Search over strain along [001] under uniaxial stress for a target volume per atom in HfTi6N7 (C2/m)

The aim here is to find the strain along [001] under uniaxial stress at which the volume per atom of HfTi6N7 (C2/m) reaches 9.830 Å³ within 0.006 Å³, using PBE calculations in VASP 6.6.1. Runs are available at -2.4, -1.6, -0.8 and 0 % and at no other settings, which means the setting in question can only be one of these.

The first run, at 0 %, gives 9.940 Å³.

It is known that stretching a crystal usually gives it more volume. With the current value too high, this pointed the search toward -1.6 %, and the run there gave 9.864 Å³.

A straight line through the last two runs reaches the target at about -2.32 %, so the nearest available setting, -2.4 %, is taken next and gives 9.827 Å³.

This satisfies the tolerance, and the search is complete.